# Search among crystals that contain tantalum for a target formation energy

The formation energy of 11 crystals that contain tantalum is calculated one by one with PBE in VASP until one comes to -2.81 eV/atom within 0.09 eV/atom. Each candidate with its known mean atomic mass:

```
candidate,mean atomic mass (u)
TaNbCu2O6 (R3),49.69
Ta2NbCo9 (P-3m1),82.10
Cs2TaNbO6 (Pmm2),63.57
TaAl2CoNi8 (P4/mmm),63.62
SrCaTaVO6 (Pmmm),45.56
Sc2TaAsN4 (P-6m2),50.23
Ta3WC2N2 (Cm),97.34
Ta3S2 (Aem2),121.39
Ta7Fe3B8 (P6/mmm),84.48
TaNbO5 (Pmn2_1),50.55
Ta2MoS8 (Cmmm),64.94
```

Among crystals that contain tantalum, a higher mean atomic mass has mostly gone with a higher formation energy in earlier results. The choice of the next candidate relies on this, within crystals that contain tantalum only.

A first calculation for Ta2MoS8 yields -0.42 eV/atom. The result exceeds the target. Next is SrCaTaVO6, whose mean atomic mass is lower at 45.56 u, and it gives -2.84 eV/atom. This matches the target of -2.81 eV/atom within the tolerance, so the crystal is the one looked for.